## Pressure needed to reach a target volume per atom in Ta2NbCo9 (P-3m1)

The task is to find the pressure at which Ta2NbCo9 (P-3m1) has a volume per atom of 12.084 Å³, to within 0.020 Å³. The calculations use SevenNet-0 in SevenNet 0.13.0. The data set covers the settings 0, 2.5, 5, 7.5 and 10 GPa and no others.

A first calculation at 10 GPa yields 11.633 Å³. Because pressure lowers the volume per atom, a result that is too low tells us which side to search on. The next run uses 7.5 GPa and gives 11.734 Å³.

From the last two runs, a linear estimate places the target at roughly -1.2 GPa. The next run is at 0 GPa, the closest available setting, and yields 12.092 Å³. This meets the target within the tolerance, and the search stops after three runs.